Question: which of 12 films with (10-10) faces that contain lead has a work function of 4.071 eV, within 0.030 eV? We calculate the work function one candidate at a time, using PBEsol in VASP.

For each candidate, the mean nearest-neighbour distance is known from earlier calculations. The table lists these values.

\begin{tabular}{lrrr}
\hline
candidate & crystal structure & film & mean nearest-neighbour distance (Å) \\
\hline
Rh7Si2Pb5(10-10) & – & 11 Å, Si at the surface & 2.5389 \\
Rh7Sn2Pb5(10-10) & – & 11 Å, Sn at the surface & 2.6930 \\
CaCdPb(10-10) & P-62m & 20.0 Å & 3.0648 \\
SnPb2Te2Se(10-10) & P-3m1 & 3.8 Å & 2.9047 \\
La2CdPd4Pb(10-10) & P-3m1 & 8.1 Å & 2.7643 \\
Fe5Ge3Pb2(10-10) & – & 7 Å, Pb at the surface & 2.4463 \\
Mg5Pb(10-10) & P-62m & 9.6 Å & 3.0986 \\
Mg2Pb(10-10) & CdI2 type & 14.7 Å & 3.0762 \\
Mg10CdPb(10-10) & P-62m & 4.8 Å & 3.0845 \\
RhPb(10-10) & P6/mmm & 8.2 Å & 2.7117 \\
Rh7Ge2Pb5(10-10) & – & 11 Å, Ge at the surface & 2.5901 \\
Pb5Sb(10-10) & R32 & 3.4 Å & 3.2031 \\
\hline
\end{tabular}

Earlier results for films with (10-10) faces that contain lead show a trend. Those with a larger mean nearest-neighbour distance mostly have a smaller work function. We use this to guide the choice.

We start with CaCdPb(10-10). The result is 3.257 eV. This is too low. So we pick a crystal with a smaller mean nearest-neighbour distance: Fe5Ge3Pb2(10-10), at 2.4463 Å. It gives 4.183 eV. A linear estimate from the last two points suggests a mean nearest-neighbour distance near 2.5211 Å. The closest remaining crystal is Rh7Si2Pb5(10-10), at 2.5389 Å. The result is 4.275 eV. The rule of thumb fails for Rh7Si2Pb5(10-10). Its result moved away from the target, so the mean nearest-neighbour distance is not the whole story. Since the value is too high, we look for a larger mean nearest-neighbour distance. Rh7Sn2Pb5(10-10) has 2.6930 Å. It gives 4.347 eV. Against expectation, Rh7Sn2Pb5(10-10) lands further from the target. Other factors besides the mean nearest-neighbour distance play a role. Since the value is too high, we look for a larger mean nearest-neighbour distance. SnPb2Te2Se(10-10) has 2.9047 Å. It gives 4.062 eV. This crystal meets the target of 4.071 eV within the tolerance. We stop here, after five runs.